The task is to find the pressure at which the volume per atom of RuO2 (rutile) reaches 10.22 Å³, within 0.01 Å³. PBEsol calculations in the unnamed plane-wave code provide the answer. The available runs cover 0, 1.5, 3 and 6 GPa and no settings in between.

We start at 0 GPa and obtain 10.28 Å³. The current result is too high, and pressure lowers the volume per atom. The search therefore tries 3 GPa next and obtains 10.17 Å³. A straight line through the last two runs reaches the target at about 1.6 GPa. The nearest available setting is 1.5 GPa, which gives 10.22 Å³. That result meets the tolerance, and the search ends after three runs.